**GaP (zinc blende): matching a target minimum direct gap by varying the biaxial strain in the (001) plane**

We searched for the biaxial strain in the (001) plane that gave GaP (zinc blende) a minimum direct gap of 2.12 eV, within 0.04 eV. The calculations used SCAN in GPAW 26.7.0. The available settings were 0, +1.2, +2.4 and +3.6 %. No others could be used.

First we tried +1.2 %. That gave 2.00 eV. This was too low. With one run only, the direction was unknown. A run at 0 % gave 2.21 eV. Results for the neighbouring settings 0 % and +1.2 % bracketed the target of 2.12 eV. Neither was close enough. The best was 0 %, with 2.21 eV. A straight line between the two results hit the target at about +0.5 %. No setting was found.